Calculations with r2SCAN+D3(BJ) in VASP were made one candidate at a time to find which of 12 crystals that contain oxygen had a band gap of 3.34 eV, with a tolerance of 0.20 eV. All structures used here had first been relaxed with PBEsol.

The mean atomic mass of each candidate was already known and is listed in the following table.

| candidate | mean atomic mass (u) |
|---|---|
| ZnCdC2O6 (R-3) | 29.8 |
| Si2GeSnO8 (Imm2) | 31.3 |
| InSnIO3 (Pmmm) | 68.1 |
| Mg6ZnO7 (C2/m) | 23.1 |
| CuSiH2O4 (Pm) | 19.7 |
| SiGeN2O (P1) | 28.9 |
| KSbO3 (Pnma) | 41.8 |
| ZnCd5O6 (P-3m1) | 60.3 |
| BaGeO3 (cubic perovskite) | 51.6 |
| Si3GeO8 (P321) | 23.7 |
| Al2O3 (R-3c) | 20.4 |
| Ce2SO2 (P-3m1) | 68.9 |

In choosing among the candidates, use was made of earlier results for crystals that contain oxygen: those with a higher mean atomic mass had mostly shown a smaller band gap. Starting with ZnCdC2O6, the calculation gave 3.97 eV. Since the result was too high, the search moved to KSbO3, a crystal with a higher mean atomic mass of 41.8 u. Its value was 0.25 eV. A straight line through the two most recent results met the target at a mean atomic mass of about 31.8 u. Since Si2GeSnO8 came nearest with 31.3 u, it was taken next and gave 3.35 eV. This crystal was therefore the one sought, and the search ended after three runs.